This brief records a search among 10 films that contain aluminium for an electron affinity of 3.60 eV (tolerance 0.05 eV). Each candidate is calculated in turn with VASP at the HSEsol level. The crystal structures had been relaxed beforehand with PBE.

For each candidate, the band gap has already been calculated. These values are as follows.

| candidate | crystal structure | film | band gap (eV) |
|---|---|---|---|
| AlB2P3(11-20) | P3m1 | 3.4 Å | 2.26 |
| Al2SbAs(11-20) | P3m1 | 4.2 Å | 2.35 |
| Al2GaSbAs2(11-20) | P3m1 | 8.4 Å | 1.53 |
| LaAlCu2O4(11-20) | – | 8 Å, Al at the surface | 3.50 |
| AlGa2Sb2As(11-20) | P3m1 | 4.3 Å | 1.94 |
| AlInSbP(11-20) | P3m1 | 8.6 Å | 1.83 |
| AlIn2As3(11-20) | P3m1 | 4.3 Å | 2.32 |
| ScAlN2(110) | P4/mmm | 8.7 Å | 2.49 |
| AlGaSbAs(11-20) | P3m1 | 8.5 Å | 1.73 |
| YScAlInN4(010) | Cm | 8.8 Å | 2.24 |

Previous calculations on films that contain aluminium show that a smaller electron affinity is mostly found together with a larger band gap. The next candidate is chosen with this in mind.

The first candidate is LaAlCu2O4(11-20), with an electron affinity of 2.86 eV.

Being too low, the last result points to a smaller band gap. ScAlN2(110), with 2.49 eV, is calculated next and gives 1.89 eV.

For ScAlN2(110), the result departs from the target despite the trend, which indicates that factors other than band gap play a part. The search goes on. Being too low, the last result points to a smaller band gap. Al2GaSbAs2(11-20), with 1.53 eV, is calculated next and gives 3.98 eV.

A linear estimate places the target at a band gap of about 1.70 eV. The closest remaining choice, AlGaSbAs(11-20) with 1.73 eV, returns 3.79 eV.

On a linear estimate from the last two results, a band gap of roughly 1.93 eV is required. The nearest remaining candidate is AlGa2Sb2As(11-20), at 1.94 eV, which yields 3.63 eV.

This crystal therefore meets the requirement, and the search concludes after five runs.